For TlAgI2 (I4/mcm), we search for the biaxial strain in the (001) plane that gives a mean nearest-neighbour distance of 3.0066 Å within 0.0005 Å. The calculations use PBEsol in VASP. The available settings are -1, -0.5, 0, +0.5 and +1 %, and no others.

The search begins at −1 %, where the result is 3.0045 Å.

So far the result is too low, and stretching a crystal usually moves its atoms apart. The search therefore continues with −0.5 % and obtains 3.0066 Å. This lies within the tolerance of the target, so the search ends.